Finding the share of La replaced by Ca that gives LaAs (rock salt) a wanted density of states near the Fermi level

For LaAs (rock salt), we look for the share of La replaced by Ca that brings the density of states near the Fermi level to 0.162 states/eV per atom, within 0.008 states/eV per atom. Each setting is calculated with revPBE+D3(BJ), using CP2K 2026.2. Only the following settings can be run: 0, 3.7, 6.25 and 12.5 %.

We start at 12.5 % and obtain 0.311 states/eV per atom.

First run: extreme setting, value too high. Only the settings on one side remain, so 3.7 % comes next. Result: 0.192 states/eV per atom.

Drawing a straight line through the last two points puts the target near 1.5 %. We run at 0 %, the closest setting, and get 0.158 states/eV per atom.

With this, the target 0.162 states/eV per atom is met within the tolerance. The search is complete.